Searching crystals of space group Fm-3m for a wanted Young's modulus

To find which of 10 crystals of space group Fm-3m comes within 4.0 GPa of a Young's modulus of 43.3 GPa, I ran MACE-MPA-0 in MACE for one candidate at a time.

Previous calculations provide the volume per atom for all candidates, as follows:

\begin{tabular}{lr}
\hline
candidate & volume per atom (Å³) \\
\hline
TiVCo6N2 & 10.4 \\
BaNb2PbO6 & 14.2 \\
LaYSc2O6 & 13.2 \\
Ba2TaAlO6 & 13.0 \\
Ba2HfTiO6 & 14.0 \\
BaTi2SnO6 & 12.7 \\
Ca2AlRuO6 & 11.2 \\
Li6NiCl8 & 18.2 \\
Ba2HfRuO6 & 14.1 \\
Ba2TiRuO6 & 13.2 \\
\hline
\end{tabular}

The choice of candidates rests on earlier results for crystals of space group Fm-3m: those with a larger volume per atom mostly have a lower Young's modulus.

1. The first candidate is TiVCo6N2, with a Young's modulus of 309.3 GPa.
2. The result is above the target, so I took BaNb2PbO6, with a larger volume per atom of 14.2 Å³. It gives 152.3 GPa.
3. Too high. I moved to a larger volume per atom with Li6NiCl8 (18.2 Å³), which gives 45.3 GPa.

That meets the target of 43.3 GPa, and the search stops after three runs.